## Which of the crystals that contain boron has the wanted formation energy

We are looking for a crystal among 12 crystals that contain boron whose formation energy is −0.9127 eV/atom, give or take 0.0800 eV/atom. Each candidate is calculated separately with r2SCAN+rVV10 in the unnamed plane-wave code. Here are the volumes per atom of the candidates, all from earlier calculations.

```
candidate  structure  volume per atom (Å³)
AlB5Sb2N4       P3m1                12.305
BN             P-6m2                 8.807
AlBO3           R-3c                 7.866
TiB         I4_1/amd                10.512
AlB5P2N4        P3m1                12.117
AlB5As2N4       P3m1                10.962
Sc2BC2        I4/mmm                11.767
Ga2B4AsN5         Cm                12.752
Sc6BN7          C2/m                10.660
InBPN           Amm2                16.948
VCrB4           Pmma                 7.768
YAlBN3          P3m1                11.183
```

We can use a trend from earlier results here. For crystals that contain boron, those with a larger volume per atom mostly also have a higher formation energy.

For AlB5As2N4, the first crystal we try, the result is 0.0605 eV/atom.

We are above the target. The next crystal, BN, has a smaller volume per atom (8.807 Å³) and gives −1.4095 eV/atom.

Drawing a straight line through the last two points, we expect the target near a volume per atom of 9.535 Å³. We pick TiB (10.512 Å³), the nearest remaining, and get −0.8858 eV/atom.

Its value is close enough to −0.9127 eV/atom, which makes it the crystal we wanted. The search took three runs.